**Tuning the density of Y2Se2S (P-6m2) by biaxial strain in the (0001) plane**

Target: a density of 4.30 g/cm³ for Y2Se2S (P-6m2), within 0.01 g/cm³. Variable: biaxial strain in the (0001) plane. Method: PBEsol in Quantum ESPRESSO 7.5. The set of possible settings is fixed. It consists of -1, 0, +1 and +2 %.

Start at 0 %. Result: 4.22 g/cm³.

Because stretching a crystal usually lowers its density and the current value is too low, the next setting to try is -1 %. This yields 4.30 g/cm³. The result is close enough to the target 4.30 g/cm³. No further run is needed.